Adjusting the pressure until CSO (R3m) has the wanted lattice parameter a

I search for the pressure that gives CSO (R3m) a lattice parameter a of 6.014 Å, within 0.030 Å. The runs use HSE06+D3 in VASP. Keep in mind that the setup allows 0, 1, 2 and 3 GPa and nothing else.

At 0 GPa, the first run comes out at 6.358 Å.

The value so far is too high. Since pressure usually shortens the lattice parameters, I move to 2 GPa, which gives 5.821 Å.

From the last two runs, a linear estimate gives about 1.3 GPa. The nearest available setting is 1 GPa, and there I get 6.013 Å.

The run at 1 GPa gives 6.013 Å, close enough to 6.014 Å. I need three runs to get there.

I put all the runs described so far into the following table, in the order I made them.

| pressure (GPa) | a (Å) |
|---|---|
| 0 | 6.358 |
| 2 | 5.821 |
| 1 | 6.013 |